**Selecting one of the crystals that contain germanium by its formation energy**

Which of 11 crystals that contain germanium has a formation energy of −2.08 eV/atom, within 0.09 eV/atom? To answer this, we calculate the formation energy of one candidate after another with SevenNet-l3i5 in SevenNet 0.13.0.

We begin from the values of volume per atom found in earlier calculations, which are given for each candidate in the table.

| candidate | volume per atom (Å³) |
|---|---|
| ZrHfSiGeO8 (I-4m2) | 11.6 |
| GeSnO3 (cubic perovskite) | 13.1 |
| PdPtGe2 (Pmn2_1) | 16.8 |
| Ge3Sn (P6_3mc) | 26.4 |
| SiGe2Sn3N8 (Pm) | 14.3 |
| Ti2CdGeO6 (R3) | 12.9 |
| HfZn2GeO6 (R3) | 10.9 |
| Si2Ge3Sn3 (Cm) | 26.7 |
| Ge3Sn4C (P-43m) | 25.7 |
| Mo2GeC (P-6m2) | 13.3 |
| ZnAu2GeSe2S2 (Fmm2) | 23.9 |

Earlier results for crystals that contain germanium show that those with a larger volume per atom mostly have a higher formation energy as well. This guides the choice of the next candidate.

Starting with GeSnO3, we obtain −0.92 eV/atom. Too high a value calls for a smaller volume per atom. The next candidate is HfZn2GeO6, at 10.9 Å³, and it yields −2.07 eV/atom. The result matches the target of −2.08 eV/atom within the tolerance, so this is the crystal we were looking for.